The question is at which biaxial strain in the (0001) plane the maximum zone-centre phonon frequency without LO shift of MoS2 (R3m) reaches 462.72 cm⁻¹, within 0.70 cm⁻¹. Calculations with LDA in SIESTA 5.4.2 answer it. Only the settings -1.5, -0.75, 0, +0.75 and +1.5 % are available for runs.

Run 1: -0.75 %. Result: 473.03 cm⁻¹. The value is too high. A single run cannot show the direction. So a second run is made at 0 %, giving 469.51 cm⁻¹. By a straight line through the last two points, the target lies near +1.45 %. +1.5 % is the nearest setting available. It yields 462.69 cm⁻¹. At +1.5 % the value is 462.69 cm⁻¹. This is close enough to 462.72 cm⁻¹. In total, three runs were made.

The following table gives every run described so far. The rows follow the order in which the runs were made.

| strain (%) | max. phonon at Γ, no LO shift (cm⁻¹) |
|---|---|
| -0.75 | 473.03 |
| 0 | 469.51 |
| 1.5 | 462.69 |